Using VASP 6.6.1 with PBE, we searched for the biaxial strain in the (010) plane that brought the volume per atom of Ba3SrBi2 (Immm) to 44.177 Å³, within a tolerance of 0.090 Å³. Only the settings -1.5, -0.75, 0, +0.75 and +1.5 % were available for the calculations.

At +1.5 %, the initial run resulted in 46.059 Å³. The result was too high, so the next setting was taken on the side indicated by the relation that stretching a crystal usually gives it more volume. 0 % was then calculated, giving 45.129 Å³. Drawing a straight line through the last two points gave an estimate of about −1.54 %. The nearest available setting was −1.5 %, which gave 44.219 Å³. This value fell within the tolerance, so the search was concluded after three runs.

For reference, the complete set of runs is tabulated below in the order of execution.

```
strain (%)  volume per atom (Å³)
1.5                       46.059
0                         45.129
−1.5                      44.219
```